We set out to find which pressure gives Sr2HfTiO6 (P4/mmm) a volume per atom of 12.462 Å³, within 0.060 Å³, by calculating with PBE in Quantum ESPRESSO 7.5. Any answer has to come from a short list, since runs are available at 0, 5, 10 and 15 GPa and nowhere in between.

The opening run is made at 0 GPa and returns 13.310 Å³. At this point the value is too high. It is well established that pressure lowers the volume per atom, so 5 GPa is the sensible next step. It gives 12.930 Å³. On a straight line through the last two points, the target falls at about 11.2 GPa. The closest setting we can use is 10 GPa, and it yields 12.601 Å³. The last step went the right way but not far enough, so the next run is at 15 GPa, further on. It gives 12.313 Å³. The search ends without a match. The target of 12.462 Å³ lies between the results for 10 GPa and 15 GPa, which are neighbouring settings, but neither comes within the tolerance. The closer of the two is 10 GPa, at 12.601 Å³, and a straight line between the two results would reach the target at about 12.4 GPa.